The aim is to find the biaxial strain in the (0001) plane at which the effective hole mass of HfS2 (CdI2 type) comes to 0.655 mₑ, within 0.004 mₑ. Calculations with PBE+D3(BJ) in GPAW are used for this. Runs may be made at -3, -1.5, 0, +1.5 and +3 %. No other settings are possible.

The search begins at 0 %, with a result of 0.641 mₑ. The value is too low, but a single run does not indicate the direction. A second run at -3 % gives 0.327 mₑ. Since the last step went in the wrong direction, +1.5 % is tried next. The result is 0.663 mₑ. Neither 0 % nor +1.5 % gives a result within the tolerance, although the target of 0.655 mₑ lies between them and no setting exists between the two. Of these, +1.5 % is closer, with 0.663 mₑ. By a straight line between the two results, the target would be reached at about +1.0 %.

The runs described above are tabulated here in chronological order.

```
strain (%)  hole mass (mₑ)
0                    0.641
-3                   0.327
1.5                  0.663
```